The task is to find the share of Se replaced by Te that gives MgSe (rock salt) a Debye temperature of 302.02 K, to within 5.00 K. The Debye temperature is calculated with PBEsol in the unnamed code. Runs are possible at 0, 16.7, 66.7, 83.3 and 100 % and at no other setting.

At 66.7 %, the calculation yields 314.38 K.

This is too high. One run does not show which way to go, so a second run follows at 16.7 %. It gives 366.49 K.

A straight line through the last two runs reaches the target at about 79 %. The nearest available setting is 83.3 %, and it gives 301.42 K.

This lies within the tolerance. The search ends here.